Screening crystals of space group Pm by maximum zone-centre phonon frequency without LO shift

Which of 11 crystals of space group Pm has a maximum zone-centre phonon frequency without LO shift of 417.1 cm⁻¹, within 20.0 cm⁻¹? Candidates are calculated one at a time, using SevenNet-0 in SevenNet 0.13.0.

Each candidate has a volume per atom from earlier calculations. These are listed below.

```
candidate    volume per atom (Å³)
Pd3IrSi3Ge                  15.23
Ag2PdSn                     18.42
Sc3InO6                     12.90
Ni3IrSi3Ge                  13.15
Zn2Hg2Te3Se                 31.56
HfCo2PdSi4                  13.87
Ni2AuPtSi4                  14.26
Pt3IrSi3Ge                  15.57
MgCuO2                      12.58
Ta3VMo2C6                   10.70
Ni2Pt2SiGe3                 14.90
```

The choice is guided by earlier results for crystals of space group Pm. There, a larger volume per atom usually means a lower maximum zone-centre phonon frequency without LO shift.

Ni2Pt2SiGe3 is calculated first. It gives 358.9 cm⁻¹. The value lies below the target. A candidate with a smaller volume per atom is needed. Sc3InO6, at 12.90 Å³, gives 655.8 cm⁻¹. The linear estimate calls for a volume per atom near 14.51 Å³. The closest remaining candidate is Ni2AuPtSi4, with 14.26 Å³. The result is 377.1 cm⁻¹. Linear estimate for the volume per atom: about 14.06 Å³. Nearest remaining candidate: HfCo2PdSi4, at 13.87 Å³. Result: 407.0 cm⁻¹. The result for HfCo2PdSi4 is 407.0 cm⁻¹, which meets the target. The search is done.